Using PET-MAD-S 1.6 in UPET, we look for the pressure that brings the mean nearest-neighbour distance of Cd3Te2Se (P-3m1) to 2.91 Å, within 0.01 Å. Keep in mind that the settings are fixed in advance. Only 0, 1.5, 3 and 4.5 GPa can be used.

As a starting point, we take 0 GPa. The result is 2.96 Å. To correct a value that is too high, we use the fact that pressure usually brings the atoms closer together. This leads to 1.5 GPa, and the run gives 2.93 Å. The last two runs define a straight line, which crosses the target at about 2.5 GPa. At 3 GPa, the nearest available setting, the result is 2.91 Å. With this result close enough to 2.91 Å, the search ends after three runs.